## Screening of crystals that contain indium for minimum direct gap

The search seeks, among 10 crystals that contain indium, one with a minimum direct gap of 2.5 eV to within 0.1 eV, calculating each candidate in turn with r2SCAN0 in VASP. Earlier calculations give the following volumes per atom for the candidates.

| candidate | volume per atom (Å³) |
|---|---|
| ScInS2 (R-3m) | 22.7 |
| Mg2GaIn3O8 (R-3m) | 12.0 |
| InCuSe2 (I-42d) | 24.4 |
| InCdSbS (R3m) | 29.9 |
| AlInSbAs (P3m1) | 28.3 |
| AlInAsP (P3m1) | 23.8 |
| InCdAsS (R3m) | 26.6 |
| InAs (wurtzite) | 27.8 |
| InP (zinc blende) | 25.3 |
| InCdPS (R3m) | 25.2 |

Among crystals that contain indium, a larger volume per atom has mostly gone with a smaller minimum direct gap in earlier results. The choice of candidates follows this rule.

For Mg2GaIn3O8, the first candidate, the minimum direct gap comes out as 4.9 eV. To lower the result, ScInS2, with a larger volume per atom of 22.7 Å³, is calculated next: 3.0 eV. The last two results, joined by a straight line, point to a volume per atom near 25.5 Å³. Among those left, InP at 25.3 Å³ is closest, and it gives 2.5 eV. The search ends here, as this crystal fulfils the requirement.